How the density of NbC (rock salt) depends on biaxial strain in the (001) plane: status of the search

My target is a density of 7.660 g/cm³ for NbC (rock salt), with a tolerance of 0.010 g/cm³. I vary the biaxial strain in the (001) plane and calculate each setting with PBE in CP2K. I can only run calculations at the following settings: -0.8, 0, +0.8 and +1.6 %.

I started at -0.8 %, which gives 7.758 g/cm³. The value so far was too high. Since stretching a crystal usually lowers its density, I moved to 0 %, on the side this points to, and obtained 7.657 g/cm³. This meets the target within the tolerance, so I concluded the search after two runs.